At what biaxial strain in the (0001) plane does the strain normal to the plane of Zr2SnC (P6_3/mmc) come to 0.902 %? A result within 0.100 % is accepted, and each run is made with r2SCAN in VASP 6.6.1. Only a limited set of settings is available for the calculations, namely -1.5, -0.75, +0.75 and +1.5 %.

A starting value of 1.193 % is obtained at -1.5 %. The next setting is fixed by the observation that a crystal that is stretched in a plane usually gets thinner across it. As the present value is too high, the run is made at +0.75 %. It gives -0.499 %. Since the target falls between the values obtained at -1.5 % and +0.75 %, an intermediate setting, -0.75 %, is chosen. The result is 0.567 %. The target of 0.902 % cannot be met with the available settings. It falls between the results for the adjacent settings -1.5 % and -0.75 %, neither of which is close enough. The setting -1.5 % is the nearest, with 1.193 %. By straight-line interpolation, the target would be reached at about -1.15 %.